We look for the biaxial strain in the (001) plane at which Zr4HfC2N3 (Cm) has a mean nearest-neighbour distance of 2.2714 Å, within 0.0010 Å, using PET-MAD-S 1.6 calculations in UPET. Calculations are available only at the following settings: -2.4, -1.6, -0.8 and 0 %.

Starting at 0 %, the run gives 2.2889 Å.

So far the result is too high. It is known that stretching a crystal usually moves its atoms apart. The search therefore continues with −1.6 % and obtains 2.2714 Å. With this value inside the tolerance, no further runs are needed.